The task is to find the pressure that gives Ta2NbAsO10 (Pm) a density of 6.56 g/cm³. The result may differ from the target by 0.03 g/cm³. Each run uses MACE-MPA-0 in MACE. Runs can be carried out at 0, 5, 10, 15 and 20 GPa and at no other settings.

At 0 GPa, the first run gives 5.91 g/cm³. At this point the value is too low. The relevant fact is that pressure raises the density. This points to 10 GPa as the next setting. The run gives 6.26 g/cm³. The last two runs define a straight line. That line meets the target at about 18.6 GPa. The next run is at the nearest available setting, 20 GPa, and gives 6.54 g/cm³. The result lies within the tolerance. The search took three runs in total.